## Finding the pressure for a set mean nearest-neighbour distance in AlH3 (R-3c)

Runs with PET-MAD-S 1.6+D3(BJ) in UPET 0.3.1 determine the pressure at which AlH3 (R-3c) has a mean nearest-neighbour distance of 1.6834 Å, within 0.0008 Å. Runs are possible at 0, 1.5, 3 and 4.5 GPa only.

A first run at 0 GPa returns 1.7003 Å. The value so far is too high. Since pressure usually brings the atoms closer together, the search moves to 3 GPa, which gives 1.6882 Å.

By a linear estimate from the last two runs, the target lies at about 4.2 GPa. At the nearest setting, 4.5 GPa, the result is 1.6833 Å. The value falls within the tolerance of the target, which ends the search.

The runs above are summarized in the next table, in the order in which they took place.

```
pressure (GPa)  mean nearest-neighbour distance (Å)
0                                            1.7003
3                                            1.6882
4.5                                          1.6833
```